# Share of Ge replaced by Si as a means of setting the volume per atom of Ti2TaPd3Ge3 (Amm2)

We seek the share of Ge replaced by Si at which the volume per atom of Ti2TaPd3Ge3 (Amm2) equals 15.982 Å³ to within 0.050 Å³. The calculations use SevenNet-0 as implemented in SevenNet 0.13.0. Runs are limited to 0, 33.3, 66.7 and 100 %, and no intermediate settings are available.

The first run, at 100 %, gives 15.072 Å³. A value that is too low at the outermost setting leaves only one direction for the search. The next run therefore used 33.3 %, and the value obtained was 15.741 Å³.

The last two results define a straight line that meets the target at about 9 %. At 0 %, the nearest setting available, the value is 15.995 Å³. The result is within the tolerance of the target value, so no further runs are needed.